At what share of Si replaced by Ge does the volume per atom of WSi2 (I4/mmm) come to 14.427 Å³, within 0.070 Å³? To find out, we ran vdW-DF3-opt1 calculations in Quantum ESPRESSO 7.5 at several settings. The settings open to us are 0, 12.5, 62.5, 87.5 and 100 %, and no runs are possible in between.

The search begins at 87.5 %, where the value is 14.761 Å³. That is above the target. To see which way the value moves, we also ran at 12.5 % and obtained 13.774 Å³.

A linear estimate based on the last two runs suggests about 62 %, so the next run is at 62.5 %, which comes out at 14.428 Å³. This lies within the tolerance of the target, so the search ends here, after three runs.